The mean nearest-neighbour distance of KTaO3 (cubic perovskite) as the biaxial strain in the (110) plane is varied

In this exercise we ask at which biaxial strain in the (110) plane the mean nearest-neighbour distance of KTaO3 (cubic perovskite) reaches 2.168 Å, within 0.002 Å. We answer the question with MACE-MPA-0 calculations in MACE 0.3.16. Keep in mind that runs are available only at -2, -1, 0, +1 and +2 %, so the answer has to be one of these values.

Our first run is at 0 %, and it comes out at 2.182 Å. Our current result is too high, and we know that stretching a crystal usually moves its atoms apart. This tells us which side of the range to search, and the next run, with -2 %, gives 2.152 Å.

A linear estimate from the last two runs puts the target at roughly -0.9 %. The nearest setting available is -1 %, which gives 2.167 Å. This result is within the tolerance, which completes the search.